We look for an ionisation energy of 5.192 eV, within 0.030 eV, among 11 films that contain antimony. The ionisation energy is calculated with PBE in VASP 6.6.1, one candidate at a time. Earlier calculations give the mean nearest-neighbour distance of each candidate. Here they are.

| candidate | crystal structure | film | mean nearest-neighbour distance (Å) |
|---|---|---|---|
| InAu2BiSb2(11-20) | R3m | 4.6 Å | 2.76 |
| Ga2InSbAs2(11-20) | P3m1 | 8.5 Å | 2.56 |
| GaBSb2(11-20) | R3m | 4.0 Å | 2.33 |
| AlIn2SbP2(010) | Imm2 | 8.6 Å | 2.54 |
| Al6SbAs4P(010) | Cm | 12.3 Å | 2.45 |
| AlInSbP(11-20) | P3m1 | 6.5 Å | 2.48 |
| Al2In3SbAs4(11-20) | R3m | 6.5 Å | 2.58 |
| NaSbSeS(11-20) | R3m | 8.1 Å | 2.59 |
| CsSbF6(11-20) | R-3 | 12.2 Å | 2.08 |
| Ga2SbAs(11-20) | P3m1 | 10.6 Å | 2.52 |
| In3SbAs2(110) | – | 13 Å, Sb at the surface | 2.68 |

Earlier results give us a rule of thumb for films that contain antimony. When the mean nearest-neighbour distance is larger, the ionisation energy is mostly lower. This guides which candidate we try.

1. First candidate: Ga2SbAs(11-20). Its ionisation energy is 4.783 eV.
2. Too low. The next candidate should have a smaller mean nearest-neighbour distance. We choose Al6SbAs4P(010), whose mean nearest-neighbour distance is 2.45 Å, and get 5.172 eV.

It meets the target within the tolerance. We have found our crystal.